The task is to find the pressure at which Si2GeC (P-6m2) has a volume per atom of 21.0 Å³, to within 0.1 Å³. The answer is sought through rVV10 calculations in the unnamed plane-wave code. The settings open to calculation are restricted to 0, 1, 2 and 3 GPa.

The initial run is made at 0 GPa and gives 22.2 Å³. The search has so far produced a value that is too high. Because pressure lowers the volume per atom, it proceeds to 1 GPa, where the result is 21.0 Å³. The result meets the target within the tolerance, and the search stops here, after two runs.